For Te (P3_121), the share of Te replaced by Se is varied until the volume per atom is within 0.600 Å³ of 33.326 Å³. All runs use r2SCAN+D3(BJ) in the unnamed code. No runs are provided outside the set 0, 33.3, 50, 91.7 and 100 %.

The search starts at 91.7 %, which gives 27.666 Å³.

This is too low. A single run does not show which direction raises the value, so a second run is made at 100 %. It gives 27.099 Å³.

Fitting a straight line to the last two results puts the target near 8.8 %. The run at 0 %, the closest available setting, gives 34.501 Å³.

Target bracketed by 0 % and 91.7 %. Next run at 50 %: 31.007 Å³.

The target falls between the values obtained at 0 % and 50 %, so the next run is at 33.3 %. Result: 31.458 Å³.

Result: no setting within the tolerance. Neighbouring settings 0 % and 33.3 % give values on either side of 33.326 Å³. The nearer one is 0 %, at 34.501 Å³. Interpolating linearly, 33.326 Å³ would be reached at about 12.9 %.